Suppose we need the minimum direct gap of Ga4Se3S (P3m1) to be 1.46 eV, within 0.06 eV. We find the biaxial strain in the (0001) plane that achieves this by calculating with LDA in GPAW at one setting after another. Before these calculations, the structures had been relaxed with another method, r2SCAN+D3(BJ). Only a fixed set of settings is available for the runs, namely -4.5, -3, -1.5 and 0 %.

The first run, at 0 %, gives 0.75 eV. We started at the edge of the range of settings. That result was too low, which left only the settings on one side as candidates. Of these, -1.5 % came next, with a result of 1.10 eV. A linear estimate from the last two runs puts the target at roughly -3.0 %. The nearest setting available is -3 %, and the run there yields 1.48 eV. This meets the target within the tolerance, and the search stops here. All together, three runs were made.